This search looks for the biaxial strain in the (001) plane at which the mean nearest-neighbour distance of Sr2ZrRuO6 (I4/m) comes to 2.1173 Å, within 0.0010 Å, using PBEsol in GPAW 26.7.0. We can run calculations only at 0, +1.2, +2.4 and +3.6 %.

A first run at +3.6 % returns 2.1362 Å.
The value so far is too high. Since stretching a crystal usually moves its atoms apart, the search moves to +1.2 %, which gives 2.1169 Å.
This lies within the tolerance of the target, so the search ends here.
An interpolation between the runs places a value of exactly 2.1173 Å near +1.25 %.